**Finding the pressure that gives ScCu2 (I4/mmm) a chosen density**

The question is which pressure gives ScCu2 (I4/mmm) a density of 7.07 g/cm³, with a tolerance of 0.03 g/cm³. Runs with PBEsol in Quantum ESPRESSO 7.5 settle it. We can run the calculation only at 0, 2.5, 5 and 10 GPa.

We start the search at 2.5 GPa, which gives 6.71 g/cm³.

The value so far is too low. Since pressure raises the density, the next run moves to 5 GPa, which gives 6.85 g/cm³.

A straight line through the last two runs reaches the target at about 8.9 GPa. The nearest available setting is 10 GPa, and it gives 7.08 g/cm³.

The value falls within the tolerance, which concludes the search.